Calculations with LDA in SIESTA were run one candidate at a time to find which of 11 crystals that contain carbon had a density of states near the Fermi level of 0.49 states/eV per atom, within 0.01 states/eV per atom. Before these calculations, the structures were relaxed with PBE+D3(BJ). The mean atomic mass of each candidate was already known and is listed below.

| candidate | mean atomic mass (u) |
|---|---|
| Nb2CS2 (P-3m1) | 52 |
| BeSiTeC (R3m) | 44 |
| Y2C2IBr (Cm) | 68 |
| TaPC2 (P3m1) | 59 |
| Zr4C3 (R-3m) | 57 |
| VBiC2 (P3m1) | 71 |
| Nb4C3 (R-3m) | 58 |
| WSeC (Pmn2_1) | 92 |
| Ta4C3 (R-3m) | 109 |
| ZnSiCS (R3m) | 34 |
| SnC3 (Pmm2) | 39 |

Previous results for crystals that contain carbon pointed to a higher density of states near the Fermi level in those with a higher mean atomic mass, and this served as the guide for the search.

First, Nb4C3 was calculated, giving a density of states near the Fermi level of 0.39 states/eV per atom.

The value fell short of the target, so the search turned to a crystal with a higher mean atomic mass, VBiC2 at 71 u. The result was 0.49 states/eV per atom.

That result matched 0.49 states/eV per atom within the tolerance, so the search stopped after two runs.